**Search among films with (001) faces that contain tin for a target surface energy**

This search determines which of 10 films with (001) faces that contain tin reaches a surface energy of 0.627 J/m² within 0.030 J/m². The surface energy is obtained with PBEsol in VASP 6.6.1, for one candidate per run. For each candidate, the mean nearest-neighbour distance from earlier calculations is as follows.

| candidate | crystal structure | film | mean nearest-neighbour distance (Å) |
|---|---|---|---|
| SnTe(001) | rock salt | 6.3 Å | 2.896 |
| AuSn4(001) | Ccce | 13.1 Å | 2.775 |
| ZnSnO3(001) | C2/m | 11.8 Å | 1.949 |
| MnAl2FeSn2(001) | P-4m2 | 6.0 Å | 2.579 |
| AuSn2(001) | I4/mmm | 19.4 Å | 2.974 |
| SnPb(001) | Pmma | 13.4 Å | 2.891 |
| CuAgSn(001) | I4/mmm | 12.6 Å | 2.693 |
| Na2CdSnS4(001) | I-42m | 9.9 Å | 2.567 |
| Ni2AuSn(001) | Cmcm | 4.3 Å | 2.564 |
| PtSn4(001) | Ccce | 6.4 Å | 2.639 |

Among films with (001) faces that contain tin, a larger mean nearest-neighbour distance has mostly gone with a lower surface energy in earlier results. The next candidate is chosen on this basis. Run 1, MnAl2FeSn2(001): 1.024 J/m². Since the value exceeds the target, the search moves to a larger mean nearest-neighbour distance. SnTe(001), at 2.896 Å, gives 0.194 J/m². The two most recent results, on a straight line, reach the target at a mean nearest-neighbour distance of approximately 2.731 Å. Calculated next: CuAgSn(001) (2.693 Å), with 0.608 J/m². CuAgSn(001) meets the target with 0.608 J/m². The search required three runs.